# Screening crystals of space group Cmm2 that contain germanium for a crystal with a given minimum direct gap

Which of 11 crystals of space group Cmm2 that contain germanium has a minimum direct gap of 0.5 eV, within 0.1 eV? We calculate the minimum direct gap one candidate at a time with PBE in VASP.

Earlier calculations give the following values of volume per atom for the candidates:

| candidate | volume per atom (Å³) |
|---|---|
| Si5Ge3 | 21.532 |
| Zr2SiGeO8 | 10.913 |
| Hf2SiGeO8 | 10.740 |
| ZrHfGe2O8 | 11.316 |
| Si2GeSnO8 | 9.534 |
| Si7Ge | 21.968 |
| SiGe2SnO8 | 9.983 |
| TiGeSn2O8 | 11.433 |
| HfGeSn2O8 | 11.935 |
| ZrGeSn2O8 | 12.043 |
| Hf2GeSnO8 | 11.936 |

For crystals of space group Cmm2 that contain germanium, earlier results show that the minimum direct gap is mostly smaller where the volume per atom is larger. We let this guide the search. We start with Hf2GeSnO8. Its minimum direct gap comes out as 2.3 eV. The last value is too high. A larger volume per atom points to Si7Ge, at 21.968 Å³, which gives 0.4 eV. This crystal meets the target, and the search ends after two runs.